Which of 11 crystals of four elements has a mean nearest-neighbour distance of 2.014 Å, within 0.030 Å? The mean nearest-neighbour distance is calculated with PBE in Quantum ESPRESSO 7.5, one candidate at a time. The mean atomic mass of each candidate is already known and is listed below.

| candidate | structure | mean atomic mass (u) |
|---|---|---|
| ZrHfCN | P-6m2 | 73.9 |
| Si3GePb4C8 | I-4m2 | 67.6 |
| Mg3TeSeS | Imm2 | 51.9 |
| Ba3GaPO7 | P6_3mc | 52.1 |
| Na2YAuF6 | Fm-3m | 44.6 |
| AlNiAgRu | F-43m | 73.7 |
| MgZnCd2O4 | P3m1 | 47.3 |
| SrLiB3S6 | Cc | 29.0 |
| BaAl2SnO6 | P4/mmm | 40.6 |
| Si2GeSnO8 | Pmmm | 31.3 |
| SiGe3Sn2N8 | Pm | 42.5 |

Earlier results for crystals of four elements show that a higher mean atomic mass mostly goes with a larger mean nearest-neighbour distance. This is used to guide the choice of candidates.

The search is begun with Mg3TeSeS, for which 2.585 Å is obtained.

Since the result is too high, a lower mean atomic mass is required. The candidate SrLiB3S6 (29.0 u) gives 1.980 Å.

A straight line through the last two results puts the target at a mean atomic mass of about 30.3 u. Of the candidates left, Si2GeSnO8 comes nearest, at 31.3 u. It gives 1.843 Å.

With Si2GeSnO8, the distance to the target increases, so the mean atomic mass cannot be the only relevant quantity. The search is carried on. As the value lies below the target, BaAl2SnO6 is selected, having a higher mean atomic mass of 40.6 u. It gives 2.032 Å.

BaAl2SnO6 meets the target with 2.032 Å, after four runs.